Target density for Nb2O5 (Cmmm): search over strain along [100] under uniaxial stress

At which strain along [100] under uniaxial stress does the density of Nb2O5 (Cmmm) reach 4.574 g/cm³, within 0.004 g/cm³? We answer this with WC calculations in SIESTA 5.4.2. We can run the calculation at -2.4, -1.2, 0, +1.2 and +2.4 %, but not at any other setting.

Starting from +2.4 %, the calculation returns 4.509 g/cm³. Setting +1.2 % is tried next and gives 4.534 g/cm³. The choice follows from the last result being too low, since stretching a crystal usually lowers its density. The straight line through the last two results meets the target at roughly -0.7 %. Running at the nearest setting, -1.2 %, gives 4.573 g/cm³. That meets the target of 4.574 g/cm³ within the tolerance. The search ends after three runs.